We search 16 crystals that contain germanium for a minimum direct gap of 1.092 eV, within 0.200 eV, calculating one candidate after another with mBJ in VASP 6.6.1. Before these calculations, the structures had been relaxed with LDA.

The mean atomic mass of each candidate is already known and listed here.

| candidate | mean atomic mass (u) |
|---|---|
| SiGePb2O8 (C2/m) | 53.59 |
| TaAlGe2O6 (Fm-3m) | 44.92 |
| Hg2GeSe4 (I-4) | 112.81 |
| GeO2 (P3_221) | 34.88 |
| Ge2SiN4 (Pm) | 32.77 |
| GeSn2N4 (P2_1/m) | 52.30 |
| GeO2 (P3_121) | 34.88 |
| Zn2GeSnO6 (R3) | 41.81 |
| Si2GeN4 (P2_1/m) | 26.40 |
| SiGeSn2O8 (C2/m) | 38.84 |
| ZrTiGe2O6 (I4mm) | 38.03 |
| Zr2SiGeO8 (C2/m) | 34.26 |
| GeSnO3 (Amm2) | 47.87 |
| ScTaGe2O6 (Fm-3m) | 46.72 |
| Hf2SiGeO8 (C2/m) | 48.81 |
| ZnGeN2 (R3m) | 41.51 |

We can use what is known for crystals that contain germanium. In earlier results, those with a higher mean atomic mass mostly had a smaller minimum direct gap, so that is how we pick.

1. The first calculation, for Zr2SiGeO8, gives a minimum direct gap of 2.803 eV.
2. Since that is too high, we choose SiGePb2O8, with a higher mean atomic mass of 53.59 u, and obtain 1.162 eV.

So this crystal is the one we were looking for.